Target: lattice parameter c of WAsBr (P-6m2) equal to 13.7790 Å, within 0.0300 Å. The pressure needed is found from rev-vdW-DF2 calculations in VASP 6.6.1. The available settings are limited to 0, 1, 2 and 4 GPa.

The first run is made at 0 GPa. Result: 13.8758 Å.

Result so far: too high. It is known that pressure usually shortens the lattice parameters. Accordingly, 1 GPa was run next and gave 13.7147 Å. No setting meets the tolerance. The target of 13.7790 Å lies between the results for 0 GPa and 1 GPa, which are neighbouring settings, but neither result is close enough. The closest is 1 GPa, with 13.7147 Å. A straight line between the two results reaches the target at about 0.6 GPa.